The question is at which pressure the mean nearest-neighbour distance of SrSc2NbO6 (R32) reaches 2.0202 Å, to within 0.0005 Å. Calculations with CP2K at the PBE level are used to answer it. Calculations are, however, available only at 0, 1.5, 3, 4.5 and 6 GPa, so the answer must be drawn from these settings alone.

The first run, at 0 GPa, gives 2.0222 Å. 3 GPa is the setting taken next. The reasoning is straightforward: the value is at present too high, and pressure usually brings the atoms closer together. At 3 GPa the calculation gives 2.0176 Å.

On a linear estimate, the target should be met at approximately 1.3 GPa. The closest setting on offer is 1.5 GPa, and there the result is 2.0199 Å. The target of 2.0202 Å is thereby met to within the tolerance, and the search stops here.